Among 8 crystals of space group P-4m2, we seek one with a longitudinal speed of sound of 4.04 km/s within 0.05 km/s. The longitudinal speed of sound is calculated for one candidate at a time with WC in GPAW 26.7.0.

Earlier calculations provide the volume per atom for every candidate, as summarised in the following table.

\begin{tabular}{lr}
\hline
candidate & volume per atom (Å³) \\
\hline
InAlSb2 & 31.51 \\
In2AsP & 26.69 \\
Mg2SeS & 24.29 \\
Al2SbAs & 25.90 \\
AlInAs2 & 25.32 \\
GaAlSb2 & 28.81 \\
GaBP2 & 15.74 \\
Si2GeSn & 24.10 \\
\hline
\end{tabular}

For crystals of space group P-4m2, prior data suggest that the volume per atom and the longitudinal speed of sound move in opposite directions: a larger volume per atom mostly coincides with a lower longitudinal speed of sound. This relation is used to guide the search.

Calculation of the longitudinal speed of sound of Mg2SeS, the first candidate, gives 5.21 km/s.

The value lies above the target. The next candidate, In2AsP, has a larger volume per atom of 26.69 Å³ and gives 4.37 km/s.

From a straight line through the last two results, a volume per atom of about 27.63 Å³ is expected to meet the target. The remaining candidate nearest to this is GaAlSb2, at 28.81 Å³, giving 4.38 km/s.

The result for GaAlSb2 moved away from the target, contrary to the rule of thumb, indicating that the volume per atom is not the only factor. The search continues. With the result too high, InAlSb2 is selected for its larger volume per atom (31.51 Å³). Its calculated value is 4.03 km/s.

This crystal is therefore the one sought, and the search ends after four runs.